**Finding the right volume per atom among crystals that contain indium**

To find which of 12 crystals that contain indium has a volume per atom of 27.2 Å³ within 0.7 Å³, we run revTPSS calculations in VASP, one candidate at a time.

Each candidate's mean atomic mass is known in advance, as the following table shows.

```
candidate	structure	mean atomic mass (u)
GaIn2As3	I-4m2	87
InSb	wurtzite	118
InP	rock salt	73
GaInSbAs	R3m	95
In5Sb4P	R3m	109
In4PN3	P-43m	67
ScGaIn2N4	Cm	50
AlInP2	P3m1	51
AlIn2PN2	I-4m2	53
GaInTl2Se4	I-42m	114
GaInSb2	P3m1	107
AlInAs2	Pmn2_1	73
```

Among crystals that contain indium, earlier results indicate that the mean atomic mass and the volume per atom tend to rise together. This is used to guide the choice.

Starting with AlIn2PN2, the calculation gives 16.3 Å³.

The last result is too low, which points to a crystal with a higher mean atomic mass. For GaInSbAs, with 95 u, we get 28.7 Å³.

A linear estimate from the last two results points to a mean atomic mass near 90 u. The nearest remaining candidate is GaIn2As3, at 87 u, which yields 26.6 Å³.

It therefore matches the target of 27.2 Å³, and the search is complete.